Among 11 crystals that contain bismuth, we seek one with a formation energy of −2.048 eV/atom, allowing a deviation of 0.080 eV/atom. Each candidate is calculated separately with r2SCAN, using GPAW. The table below gives the mean atomic mass of each candidate, which was already known before the search began.

```
candidate    structure  mean atomic mass (u)
TiBiO3            R-3c                  61.0
LaAl2Bi5O12         Cm                  71.5
Ge2Bi2Te3S2         Cm                 112.2
BaCaPd4Bi4      I4/mmm                 143.9
TaPb2BiO6          R-3                  90.0
Cd3BiAs2N        P-6m2                 101.4
Sn2BiSb3Te8         Pm                 130.9
Sr4BiSb4P3        I4mm                  95.0
AuBiSe2           R-3m                 141.0
SrBi2S6          P-31m                  77.5
GaBi3Br3         Pm-3m                 133.8
```

Earlier results for crystals that contain bismuth show that those with a higher mean atomic mass mostly have a higher formation energy, and this guided the choice of candidates.

The search starts with Ge2Bi2Te3S2, whose formation energy comes out at −0.124 eV/atom. Being above the target, this calls for a lower mean atomic mass. The next candidate is therefore TiBiO3, whose mean atomic mass of 61.0 u leads to −2.151 eV/atom. Drawing a straight line through the two most recent results places the target near a mean atomic mass of 63.6 u. The nearest remaining candidate is LaAl2Bi5O12 (71.5 u), which yields −2.028 eV/atom. That result matches the target of −2.048 eV/atom, so this crystal is the one that was sought.